The aim here is to find the strain along [001] under uniaxial stress at which TiO2 (I4_1/amd) has a volume per atom of 11.682 Å³, within 0.006 Å³. The calculations use PET-OMat-S in UPET 0.3.1. Keep in mind that results exist only at -2.25, -1.5, -0.75 and 0 %.

A first calculation at 0 % comes out at 11.724 Å³. So far the result is too high. We know that stretching a crystal usually gives it more volume, so the search moves to −0.75 %. That run gives 11.684 Å³. That counts as a match for the target, and the search ends here after two runs.